There are 14 crystals of space group R-3 to choose from. The target is a band gap of 4.792 eV, with a tolerance of 0.200 eV. The candidates are calculated one after another with r2SCAN in the unnamed plane-wave code.

Earlier calculations provide the formation energy of all candidates. These values are listed below.

| candidate | formation energy (eV/atom) |
|---|---|
| Sc2O3 | −3.78 |
| MgSnSe3 | −0.78 |
| MoSiH2O6 | −1.64 |
| Al6Ag | 0.03 |
| TiCoO3 | −2.47 |
| Ta6Nb | 0.00 |
| Ba2LaTaO6 | −3.38 |
| Li2NbSbO6 | −2.30 |
| La2MnGaO6 | −2.95 |
| MoGeH2O6 | −1.34 |
| La2ScAlO6 | −3.71 |
| SnPb3O6 | −1.30 |
| MoSnH2O6 | −1.38 |
| La2CdSiO6 | −3.00 |

Among crystals of space group R-3, a higher formation energy mostly goes with a smaller band gap. This is known from earlier results. It helps us choose the next candidate. For the first run, I chose TiCoO3. Its calculated band gap is 1.045 eV. Since the value is too low, the search moves to a lower formation energy. The next candidate is La2ScAlO6, with −3.71 eV/atom. It gives 4.884 eV. This crystal meets the target. No further candidates need to be checked.